I looked for a crystal among 13 films that contain selenium whose electron affinity is 4.155 eV, allowing 0.070 eV either way, using PBEsol in ABINIT on one candidate at a time. The band gap of each candidate is known from earlier calculations:

| candidate | crystal structure | film | band gap (eV) |
|---|---|---|---|
| ZnHg4Se5(11-20) | R3m | 4.3 Å | 1.305 |
| Ti2SeO3(101) | – | 10 Å, Se at the surface | 0.874 |
| Hg2SeS(11-20) | P3m1 | 4.3 Å | 1.450 |
| LiAgSe(100) | P2_1 | 4.1 Å | 1.320 |
| Zn5Se3S2(110) | – | 10 Å, S at the surface | 1.755 |
| Sc2TeSeO(11-20) | R3m | 3.7 Å | 1.418 |
| Zn5Se3O2(110) | – | 10 Å, O at the surface | 0.406 |
| CdSe(110) | zinc blende | 8.6 Å | 1.341 |
| TeSe(100) | C2 | 22.3 Å | 0.246 |
| BaTiAg2Se4(001) | I222 | 4.2 Å | 1.592 |
| Ti3Se2O4(001) | – | 7 Å, Se at the surface | 0.630 |
| Hg5TeSe2S2(100) | Imm2 | 6.5 Å | 0.476 |
| Al5GaSeC3S2(10-10) | – | 10 Å, Ga at the surface | 1.435 |

The choice is guided by earlier results for films that contain selenium, where a larger band gap has mostly come with a smaller electron affinity.

I start with Hg2SeS(11-20), which gives 4.069 eV. That is too low, so I take a crystal with a smaller band gap: Sc2TeSeO(11-20), with 1.418 eV. It gives 4.187 eV. This crystal meets the target within the tolerance, and I stopped after two runs.